### Candidates from crystals of space group P1 for a required band gap

Aim: among 13 crystals of space group P1, find one with a band gap of 4.7 eV (tolerance 0.2 eV). Each candidate is calculated in turn with HSE06@PBE, using GPAW. Geometries: taken from a prior relaxation with PBEsol. Before starting, the mean atomic mass of each crystal is available, as follows.

| candidate | mean atomic mass (u) |
|---|---|
| AlIn7O12 | 51.1 |
| GeSnBi2Te5 | 138.6 |
| SiGeSnO6 | 35.0 |
| MgZn2SnO4 | 42.2 |
| ZrHf2Ge3N8 | 55.6 |
| ZrSi2GeO8 | 29.0 |
| SiGeSeS3 | 46.0 |
| ZrHf2Sn3N8 | 65.5 |
| ZrHf3O8 | 62.9 |
| SiGeO4 | 27.5 |
| In2Se2S | 83.9 |
| ZrHf2Si3N8 | 46.0 |
| Li4C2S5O | 19.0 |

Past results for crystals of space group P1: where the mean atomic mass is higher, the band gap is mostly smaller. Choosing candidates on that basis. For ZrSi2GeO8, taken first, the calculated band gap is 6.4 eV. Result above target. Next candidate ZrHf2Ge3N8, whose mean atomic mass of 55.6 u is higher. It gives 3.4 eV. The value is too low, so the next pick has a lower mean atomic mass. SiGeSnO6, with 35.0 u, gives 4.8 eV. This crystal meets the target of 4.7 eV. Search ended after three runs.